# Finding the thickness of a film with (001) faces that gives ZrO2 (I4_1/amd) a chosen electron affinity

The question here is which thickness of a film with (001) faces brings the electron affinity of ZrO2 (I4_1/amd) to 2.64 eV within 0.01 eV. It is answered with PBE calculations in SIESTA. At settings other than 8.1, 10.8, 13.5 and 16.2 Å, no runs could be done.

At 8.1 Å, the first calculation gives 2.49 eV.

With the first run at the limit of the range and its value too low, only the settings on the far side were left to try. 13.5 Å came next and gave 2.62 eV.

Going in the same direction, the next run is at 16.2 Å, since the last step was not large enough. The result is 2.64 eV.

The difference from the target is within the tolerance, and the search was complete after three runs.